Here the goal is a density of 8.563 g/cm³ for BiSe (rock salt), to within 0.020 g/cm³, by adjusting the pressure. I did the calculations with PBEsol in CP2K 2026.2. The only settings I can do runs at are 0, 1, 2 and 3 GPa.

My first run was at 0 GPa, which gives 8.315 g/cm³. The result so far is too low, and pressure raises the density. That points to 2 GPa, and the run there gave 8.573 g/cm³. That falls inside the tolerance, and the search took two runs in total.